Tuning the minimum direct gap of Mg2SiSnO6 (R3) by biaxial strain in the (0001) plane

We want to find the biaxial strain in the (0001) plane at which Mg2SiSnO6 (R3) has a minimum direct gap of 3.90 eV, to within 0.04 eV. The calculations are done with r2SCAN in the unnamed plane-wave code. Each run must use one of the settings -1.5, 0, +1.5 and +3 %. Other settings are not available.

At +1.5 %, the first calculation gives 4.25 eV.

The result lies above the target. Since one run gives no direction, we probe at 0 % and get 4.49 eV.

The last two runs, joined by a straight line, point to roughly +3.7 %. At +3 %, the nearest setting available, the result is 3.88 eV.

This lies within the tolerance around the target of 3.90 eV, so the search ends after three runs.

The table that follows records each run in turn, in the order of execution.

| strain (%) | minimum direct gap (eV) |
|---|---|
| 1.5 | 4.25 |
| 0 | 4.49 |
| 3 | 3.88 |